The search ran over 12 crystals of three elements, looking for an elastic constant C13 of 99.51 GPa within 3.00 GPa. Candidates were calculated one after another with PBEsol in GPAW 26.7.0. The table below gave the mean nearest-neighbour distance for every candidate, taken from earlier calculations.

```
candidate	mean nearest-neighbour distance (Å)
SnPbSe2 (R-3m)	2.992
Rb4HgP2 (R-3m)	2.975
Co2NCl (P-4m2)	1.921
AlNiCu (P3m1)	2.462
AgGaS2 (I-42d)	2.356
ZnCdO2 (P-4m2)	2.031
MgCdS2 (P-4m2)	2.465
Al3CuAg (P3m1)	2.506
ScIn3O6 (R3)	2.101
NbSiC2 (P6_3mc)	1.954
AlNiCu (I4mm)	2.457
CdHgS2 (P-4m2)	2.528
```

Earlier work on crystals of three elements had shown that a larger mean nearest-neighbour distance mostly meant a lower elastic constant C13, so we chose accordingly.

1. First up was AlNiCu (I4mm). Its elastic constant C13 was 153.90 GPa.
2. That was too high, so the next crystal had a larger mean nearest-neighbour distance. It was Rb4HgP2, with 2.975 Å, and it gave 7.75 GPa.
3. We drew a straight line through the last two points, which hit the target at a mean nearest-neighbour distance of about 2.650 Å. The closest remaining candidate was CdHgS2 (2.528 Å), and it came out at 55.17 GPa.
4. That was too low, so the next crystal had a smaller mean nearest-neighbour distance. It was AlNiCu (P3m1), with 2.462 Å, and it gave 97.20 GPa.

That matched 99.51 GPa, which made this the crystal we had been after.